For CdCu2SnSe4 (I-42m), we search for the pressure that gives a lattice parameter a of 5.782 Å, with a tolerance of 0.005 Å. The calculations use PBEsol in GPAW. Calculations are limited to this set: 0, 1, 2 and 4 GPa.

We start at 2 GPa and get 5.754 Å. A value that is too low has to be corrected, and because pressure usually shortens the lattice parameters, the correction means going to 1 GPa. That run gives 5.780 Å. With 5.780 Å at 1 GPa, we are within tolerance, so the search ends here after two runs.